**Finding the strain along [010] under uniaxial stress that gives Li2PdO2 (Immm) a chosen mean nearest-neighbour distance**

The target is a mean nearest-neighbour distance of 1.9285 Å for Li2PdO2 (Immm), within 0.0020 Å, and the variable to adjust is the strain along [010] under uniaxial stress. Each run was a calculation with PBEsol in VASP 6.6.1. The calculations were limited to the settings -2.25, -1.5, -0.75 and 0 %. Any answer therefore refers to one of these values rather than to a point in between.

At 0 %, the first calculation gives 1.9514 Å. It is known that stretching a crystal usually moves its atoms apart. As the result up to this point was too high, this pointed towards -1.5 %, which gave 1.9325 Å. The change was in the right direction but too small, so a run was made further along at -2.25 %, giving 1.9234 Å. None of the available settings met the tolerance. The target, 1.9285 Å, lies between the results for -2.25 % and -1.5 %, two neighbouring settings, and -1.5 % comes closest with 1.9325 Å. Drawing a straight line between the two results gives an estimate of about -1.83 % for the target.